At what biaxial strain in the (100) plane does the minimum direct gap of ZrHf3Se3S5 (Cm) reach 1.037 eV, within 0.010 eV? This is determined by calculations with r2SCAN+D3(BJ) in VASP. The available settings are limited to -1, -0.5, 0, +0.5 and +1 %, and no runs can be made at other values.

The search begins at −0.5 %, with a result of 0.893 eV.
Too low. With one run only, the direction is unclear, and a second run at +0.5 % is made. It yields 1.040 eV.
This agrees with the target of 1.037 eV within the tolerance. The search stops.
An interpolation between the runs places the exact target of 1.037 eV at about +0.480 %.